Which of the 11 point defects in crystals that contain selenium reaches a change in volume per atom of 0.723 %, within 0.100 %? The candidates are calculated in turn with SevenNet-l3i5+D3(BJ), using SevenNet 0.13.0. For each candidate, the distance to the site's neighbours has already been calculated. These values are collected in the following table.

| candidate | crystal structure | defect | mean distance to neighbours (Å) |
|---|---|---|---|
| Al2Ga5InSe8 | P3m1 | 4.17% Cl | 2.6130 |
| GaIn3Se3S | P3m1 | Te-doped, cell of 32 atoms | 2.8176 |
| WMoSe4 | P-6m2 | P-doped, cell of 24 atoms | 2.4219 |
| ZnSe | wurtzite | Bi-doped, +0.75% biaxial strain in the (0001) plane, cell of 36 atoms | 2.6319 |
| Se | P3_121 | S-doped, cell of 27 atoms | 2.2846 |
| InSe | P6_3/mmc | C-doped, cell of 32 atoms | 2.0931 |
| BiSb3Te5Se | R3m | I-doped, cell of 30 atoms | 3.1558 |
| Zr2Sn2SeS7 | P3m1 | Ga-doped, cell of 36 atoms | 2.4833 |
| Ga3InSe3S | P3m1 | 3.7% Cd | 2.6275 |
| Sn2SeS3 | R-3m | Br-doped, cell of 24 atoms | 2.8899 |
| CdPSe3 | R-3 | 25% S | 2.2704 |

For point defects in crystals that contain selenium, earlier results indicate that a larger distance to the site's neighbours mostly goes with a larger change in volume per atom, and the choice of candidates is guided by this.

Starting with Br-doped Sn2SeS3, the change in volume per atom is found to be 1.563 %.

The value is above the target, which points to a smaller distance to the site's neighbours. Accordingly, Bi-doped ZnSe (distance to the site's neighbours 2.6319 Å) is calculated and gives 0.919 %.

The last two results indicate, by a linear estimate, a distance to the site's neighbours of roughly 2.5534 Å. Among those left, Al2Ga5InSe8 with 4.17% Cl with 2.6130 Å is nearest, and its result is 0.194 %.

This is too low, so a crystal with a larger distance to the site's neighbours is chosen next: Ga3InSe3S with 3.7% Cd, with a distance to the site's neighbours of 2.6275 Å. It gives 0.864 %.

In total, four runs were carried out. Their results, like the rule used to choose candidates, indicate that the wanted crystal should have a distance to the site's neighbours between 2.6130 Å and 2.6275 Å. Since no untried candidate lies within these bounds, the search stops at this point. The nearest value obtained was 0.864 %, for Ga3InSe3S with 3.7% Cd.